Wanted is the biaxial strain in the (001) plane at which the density of ZnSe (zinc blende) comes to 5.30 g/cm³, give or take 0.01 g/cm³. The answer comes from calculations with PBE in VASP. The available settings are limited to -4.5, -3, -1.5 and 0 %.

The first run is at 0 % and gives 5.08 g/cm³.

So far the value is too low. It is known that stretching a crystal usually lowers its density. This points to -1.5 % as the next setting. The result is 5.15 g/cm³.

By a straight line through the last two results, the target lies at about -4.7 %. The nearest setting available is -4.5 %. There the result is 5.30 g/cm³.

The result is close enough to the target. No further runs are needed.

Below is every run from this search, earliest first.

```
strain (%)  density (g/cm³)
0                      5.08
-1.5                   5.15
-4.5                   5.30
```